### Which of the crystals that contain magnesium has the required mean nearest-neighbour distance

Among 10 crystals that contain magnesium, which has a mean nearest-neighbour distance of 2.01 Å, within 0.04 Å? We calculate the mean nearest-neighbour distance for one candidate after another with MACE-MPA-0 in MACE. The candidates and their known mean atomic masses:

| candidate | structure | mean atomic mass (u) |
|---|---|---|
| BaMg2Sb2 | P-3m1 | 86 |
| MgP2O6 | P4_2/mnm | 20 |
| MgZr2ZnO6 | Cm | 37 |
| Mg2Zn3CdS6 | P3m1 | 46 |
| MgIn4HgS8 | F-43m | 67 |
| Mg5CdO6 | Cm | 27 |
| Mg2HfSiO6 | Cc | 35 |
| MgAg | CsCl type | 66 |
| La4MgP4O | P-43m | 72 |
| Mg2TeS | R3m | 52 |

The choice is guided by a trend seen in earlier results for crystals that contain magnesium: a higher mean atomic mass mostly comes with a larger mean nearest-neighbour distance.

Start with Mg2Zn3CdS6. The result is 2.40 Å. This result is too high. A crystal with a lower mean atomic mass is tried next. That is Mg5CdO6, with a mean atomic mass of 27 u. It gives 2.00 Å. The result meets the target of 2.01 Å, so this is the crystal that was looked for.